The goal is a band gap of 0.96 eV for MgSn3O4 (Amm2), within 0.01 eV. We look for the biaxial strain in the (001) plane that gives it. The runs use optB88-vdW in Quantum ESPRESSO. Before these calculations, the crystal structures had been relaxed. The method for that was PBE+D3(BJ). Nothing between the listed points is computed. The available settings are -0.8, 0, +0.8 and +1.6 %.

The search begins at 0 %, which gives 1.01 eV. The value is above the target. We do not yet know the direction, so the next run is at +1.6 %. That gives 1.11 eV. From a straight line through the last two runs, the target sits at roughly -0.80 %. Running at -0.8 %, the closest option, gives 0.96 eV. This meets the target 0.96 eV within the tolerance. No more runs are needed.

Below is the full list of runs. Each row is one run, in the order it was made.

| strain (%) | band gap (eV) |
|---|---|
| 0 | 1.01 |
| 1.6 | 1.11 |
| -0.8 | 0.96 |